Finding a crystal with a chosen volume per atom among crystals that contain titanium

We search 12 crystals that contain titanium for a volume per atom of 11.2 Å³, within 0.5 Å³. Each candidate needs its own calculation. These use r2SCAN+D3(BJ) in the unnamed plane-wave code. The mean atomic mass is already known for each candidate. The table lists it.

| candidate | mean atomic mass (u) |
|---|---|
| Ti3CN2 (P-3m1) | 31 |
| Mg2TiSiO6 (R3) | 22 |
| ZrTiSe2S2 (Cm) | 60 |
| Ti4Te3Se5 (Pm) | 81 |
| ZrTiSi2 (Pmn2_1) | 49 |
| HfTiS6 (Pm) | 52 |
| TiNb2Re (P2/m) | 105 |
| TiNbS4 (P-6m2) | 45 |
| CaTiO3 (R3c) | 27 |
| ZrHf2TiO8 (I-4) | 52 |
| Ca2ZrTiO6 (I4/m) | 32 |
| TiO2 (P4_2/mnm) | 27 |

Earlier results for crystals that contain titanium show a trend. Those with a higher mean atomic mass mostly have a larger volume per atom. We use this to choose the next candidate.

1. First comes Ca2ZrTiO6. The calculated volume per atom is 12.0 Å³.
2. The last result is too high. We therefore try CaTiO3, whose mean atomic mass of 27 u is lower. This gives 11.2 Å³.

This is the crystal we were looking for. The search stops here.